Which share of S replaced by Se yields the wanted bulk modulus in LuS (rock salt)

The goal is the share of S replaced by Se at which LuS (rock salt) has a bulk modulus of 105 GPa, to within 1 GPa. Each run uses PBE in VASP. The choice of setting is limited to 0, 25, 50, 75 and 100 %.

The first run, at 75 %, gives 89 GPa. That is too low. One run does not show which way to go, so we try 50 %. This gives 94 GPa. That is closer, yet still short of the target. So we continue to 25 % and get 99 GPa. The value is still short of the target, though moving the right way. The next run, at 0 %, gives 105 GPa. That is within the tolerance, so no further run is needed. Total: four runs.

Here are all the runs, in the order they were done.

| share replaced (%) | bulk modulus (GPa) |
|---|---|
| 75 | 89 |
| 50 | 94 |
| 25 | 99 |
| 0 | 105 |